At which share of In replaced by Al does the lattice parameter b of GaIn4As5 (Cm) reach 4.11 Å, within 0.01 Å? PET-OMAD-S+D3(BJ) calculations in UPET are used to find out. Only 0, 37.5, 62.5, 75 and 100 % can be used as settings for the runs.

The search begins at 75 %, with a result of 4.03 Å. The value is below the target. To see the direction of change, the next run is at 62.5 %, which gives 4.05 Å.

A straight line through the last two results puts the target near 25 %. We run the nearest available setting, 37.5 %, and get 4.11 Å. The tolerance is met, and the search concludes.